Using PET-MAD-S 1.6 in UPET, we went through 10 crystals that contain tin one candidate at a time, looking for one with a longitudinal speed of sound of 4.3 km/s, within 0.1 km/s.

We start from the mean atomic mass, known in advance for all candidates:

\begin{tabular}{lrr}
\hline
candidate & structure & mean atomic mass (u) \\
\hline
CuAu3Sn4 & P-3m1 & 141.2 \\
KSn3P3 & Pnma & 69.7 \\
Si3Ge2Sn & Imm2 & 58.0 \\
Sc3SnC & Pm-3m & 53.1 \\
InAg2Sn & Cmmm & 112.3 \\
HgSnN2 & R3m & 86.8 \\
Si7Ge3Sn3C & Cm & 55.9 \\
Sn3PbF8 & Pm-3m & 59.6 \\
SnPbSe2 & P4/mmm & 121.0 \\
PtSnTe4 & Imma & 137.4 \\
\hline
\end{tabular}

Earlier results for crystals that contain tin show that those with a higher mean atomic mass mostly have a lower longitudinal speed of sound, and we use this to guide the choice among them.

The search starts with HgSnN2, which gives 4.0 km/s.

Since the value is too low, the next candidate should have a lower mean atomic mass. We chose KSn3P3, with 69.7 u, and found 3.1 km/s.

The rule of thumb fails for KSn3P3, whose result moved away from the target. The mean atomic mass is clearly not all that counts, but we keep going. To bring the result up, we pick a crystal with a lower mean atomic mass, namely Sc3SnC (53.1 u), and obtain 6.4 km/s.

A linear estimate from the two latest results points to a mean atomic mass around 63.7 u, and Sn3PbF8 (59.6 u) is the nearest candidate still left. It gives 4.3 km/s.

This meets the target of 4.3 km/s within the tolerance, so the search ends with this crystal.